Which pressure gives MgZnO2 (R3m) the lattice parameter c we want?

For MgZnO2 (R3m), the aim is a lattice parameter c of 31.2306 Å, within 0.0300 Å. The question is what pressure gets there, and rigid-ion Morse calculations in LAMMPS 22 Jul 2025 answer it. The calculations can only be run at a fixed set of settings: 0, 2, 4, 6 and 8 GPa.

A first calculation is made at 0 GPa. It returns 31.6258 Å. It is well established that pressure usually shortens the lattice parameters. Given that the current value is too high, 4 GPa is the natural next choice, and it yields 31.3401 Å. Drawing a straight line through the last two results points to roughly 5.5 GPa. The closest setting on offer, 6 GPa, yields 31.2101 Å. That meets the target within the tolerance, so no further runs are needed.